## On the maximum atomic spin moment of crystals that contain palladium and the search for a target value

The aim is to find, among 9 crystals that contain palladium, a crystal whose maximum atomic spin moment equals 0.81 μB to within 0.10 μB. Candidates are evaluated successively by r2SCAN calculations with the unnamed code. For each candidate, the mean nearest-neighbour distance has been determined in earlier calculations. These values are collected below.

<table>
<tr><th>candidate</th><th>mean nearest-neighbour distance (Å)</th></tr>
<tr><td>CrPdPt2 (P4/mmm)</td><td>2.75</td></tr>
<tr><td>Na4CuPdF8 (P-1)</td><td>2.03</td></tr>
<tr><td>CoNi3Pd4 (R3m)</td><td>2.57</td></tr>
<tr><td>MnPd (CsCl type)</td><td>2.69</td></tr>
<tr><td>Ni7Pd (Fm-3m)</td><td>2.51</td></tr>
<tr><td>FePd3 (Cu3Au type)</td><td>2.73</td></tr>
<tr><td>Cr2Pd3Pt3 (Fmmm)</td><td>2.75</td></tr>
<tr><td>HfFePd6 (P4/mmm)</td><td>2.75</td></tr>
<tr><td>FeNi4Pd2Pt (P4mm)</td><td>2.52</td></tr>
</table>

Within crystals that contain palladium, a larger mean nearest-neighbour distance has mostly been found together with a larger maximum atomic spin moment in previous results, and this observation informs which candidate is examined next. The search starts with CoNi3Pd4, which gives 2.16 μB. With the result too high, FeNi4Pd2Pt is selected for its smaller mean nearest-neighbour distance (2.52 Å). Its calculated value is 3.26 μB. For FeNi4Pd2Pt, the value departed from the target against expectation, so the mean nearest-neighbour distance alone does not determine the outcome. The search proceeds nonetheless. With the result too high, Na4CuPdF8 is selected for its smaller mean nearest-neighbour distance (2.03 Å). Its calculated value is 0.76 μB. With this result, the desired crystal has been found after three runs in total.